This search asks which thickness of a film with (001) faces gives InCl (Cmcm) an ionisation energy of 5.204 eV, to within 0.020 eV. Each step is an r2SCAN calculation in the unnamed plane-wave code. Only the settings 6.8, 11.3, 15.8 and 20.3 Å are available for calculation.

Starting at 20.3 Å, we get 4.994 eV. The search starts at an extreme setting, and the value there is too low. That leaves only one direction to go. Setting 11.3 Å comes next and yields 5.214 eV. That meets the target of 5.204 eV within the tolerance, so no further runs are needed.